Finding the biaxial strain in the (001) plane that gives La4N3F3 (P2/m) a chosen volume per atom

This search uses r2SCAN in the unnamed plane-wave code to find the biaxial strain in the (001) plane at which La4N3F3 (P2/m) reaches a volume per atom of 17.32 Å³ within 0.03 Å³. Keep in mind that the search is limited to the settings -4.5, -3, -1.5 and 0 %, because runs can only be carried out at these.

Our first calculation is at −1.5 %. The result is 17.52 Å³.

The result so far is too high. Since stretching a crystal usually gives it more volume, the next setting should lie on the side that corrects this, so we ran −3 %, which gave 17.32 Å³. This meets the target within the tolerance, and the search stops here. All together, two runs were made.